This search runs through 13 crystals of space group R3 to find a volume per atom of 20.27 Å³, allowing 0.70 Å³. Calculations with PBE+D3(BJ) in GPAW are done for one crystal at a time. The mean atomic mass of each candidate is already known and is listed below.

| candidate | mean atomic mass (u) |
|---|---|
| HfCdCl6 | 62.95 |
| Zr2TiSe3S3 | 62.60 |
| Bi3SbI12 | 141.97 |
| TiPbBr6 | 91.81 |
| LuScCl6 | 54.08 |
| Cr2SiGeTe6 | 97.03 |
| SnPbBr6 | 100.67 |
| TaBiH2S6 | 58.43 |
| Hf3TeSe5 | 117.55 |
| TiPbCl6 | 58.47 |
| ScAlCl6 | 35.58 |
| TaNbH2S6 | 46.82 |
| ZrHfTiS6 | 56.66 |

The choice is guided by earlier results for crystals of space group R3. In these, a higher mean atomic mass mostly accompanies a larger volume per atom. Bi3SbI12 is calculated first and gives a volume per atom of 41.75 Å³. To bring the value down, a candidate with a lower mean atomic mass is taken: TaNbH2S6, at 46.82 u. The result is 16.06 Å³. The last two results, taken on a straight line, point to a mean atomic mass near 62.41 u. The next candidate is therefore Zr2TiSe3S3, at 62.60 u, which gives 21.76 Å³. Joining the last two results by a straight line gives a mean atomic mass of about 58.48 u for the target. TiPbCl6, whose mean atomic mass is 58.47 u, is the nearest remaining choice and gives 27.20 Å³. The value for TiPbCl6 went against the rule of thumb, away from the target. This shows that the mean atomic mass does not account for everything. The search carries on. A value above the target calls for a lower mean atomic mass. The choice is ZrHfTiS6, whose mean atomic mass is 56.66 u, and its result is 20.47 Å³. The result matches the target of 20.27 Å³ within the tolerance. This crystal is the one looked for.